**Dependence of the mean nearest-neighbour distance of Ba3CaNb2O9 (P-3m1) on biaxial strain in the (0001) plane**

The question addressed here is at which biaxial strain in the (0001) plane the mean nearest-neighbour distance of Ba3CaNb2O9 (P-3m1) reaches 2.1873 Å, within 0.0008 Å. It is answered by PET-OMAD-S calculations in UPET. Within the present scheme, calculations are possible exclusively at 0, +1, +2 and +3 %.

The search begins at 0 %, where the value is 2.1717 Å.

The current value is too low. It is known that stretching a crystal usually moves its atoms apart. The search therefore moves to +1 %, which yields 2.1764 Å.

A straight line through the last two runs reaches the target at about +3.3 %. The nearest available setting, +3 %, gives 2.1868 Å.

The target is reached at +3 %, where the value is 2.1868 Å. In total, three runs were required.